Using PBE in CP2K, we searched for the strain along [001] under uniaxial stress giving a band gap of 2.00 eV for SrTiO3 (I4/mcm), to within 0.01 eV. Before these calculations, the crystal structures were relaxed with PBEsol. The search was limited to the settings for which runs were possible, namely -1.5, 0, +1.5 and +3 %.

A first run at -1.5 % gave 1.93 eV. Because the first run, at an extreme setting, already gave a value that was too low, the search could only move in one direction. 0 % came next and gave 1.98 eV. The previous step fell short, so +1.5 %, further along, came next. It gave 2.00 eV. The value was within the tolerance, which ended the search.

The runs described above are summarised below in chronological order.

```
strain (%)	band gap (eV)
-1.5	1.93
0	1.98
1.5	2.00
```